We sought, among 12 crystals of 5 elements, a crystal with a band gap of 1.69 eV to within 0.20 eV. Candidates were calculated one after another with r2SCAN+rVV10 using the unnamed plane-wave code.

Earlier calculations provide the volume per atom for all candidates, as summarised below.

<table>
<tr><th>candidate</th><th>volume per atom (Å³)</th></tr>
<tr><td>Na3LiAgBr2Cl3 (Imm2)</td><td>21.9</td></tr>
<tr><td>CoNiPdWSi8 (R3m)</td><td>14.1</td></tr>
<tr><td>ZrHfSiGeO8 (I-4)</td><td>10.0</td></tr>
<tr><td>Lu4ScAl2GaO12 (R3)</td><td>11.4</td></tr>
<tr><td>SrZrSnPbO6 (F-43m)</td><td>13.8</td></tr>
<tr><td>Sr2CaCu2Sb2O8 (I4/mmm)</td><td>14.0</td></tr>
<tr><td>LaScFeBiO6 (R3)</td><td>12.8</td></tr>
<tr><td>Mg4SiGeSn2O12 (R3)</td><td>10.0</td></tr>
<tr><td>MgZnAl2Ga2O8 (Imm2)</td><td>9.8</td></tr>
<tr><td>BaSrCa2N2Cl2 (R3m)</td><td>21.6</td></tr>
<tr><td>Ge4TeSeSO (Pm)</td><td>22.6</td></tr>
<tr><td>Ta2WTe2Se2S2 (P3m1)</td><td>22.8</td></tr>
</table>

Among crystals of 5 elements, a larger volume per atom has mostly been found together with a smaller band gap in earlier results, and the selection of candidates was guided accordingly.

1. The search started with MgZnAl2Ga2O8, whose band gap comes out as 4.31 eV.
2. The value lies above the target. The next candidate, CoNiPdWSi8, has a larger volume per atom of 14.1 Å³ and gives 0.00 eV.
3. A straight line through the two most recent results meets the target at a volume per atom near 12.4 Å³. The nearest remaining candidate, LaScFeBiO6 with 12.8 Å³, gives 1.83 eV.

The result lies within the tolerance, and this crystal is therefore the one sought.